Using VASP 6.6.1 with r2SCAN, several runs were made to find the pressure at which TiNb3O8 (Immm) has a lattice parameter b of 6.66 Å, allowing a difference of 0.01 Å. Calculations can only be carried out at the following settings: 0, 4, 8 and 16 GPa.

The first run, at 0 GPa, gives 6.73 Å.
At this stage the value is too high. Since pressure usually shortens the lattice parameters, the search moved to 4 GPa, and the calculation there gave 6.69 Å.
A straight line through the last two runs reaches the target at about 7.0 GPa. The nearest setting available is 8 GPa, which gives 6.66 Å.
With this value inside the tolerance, the search is finished.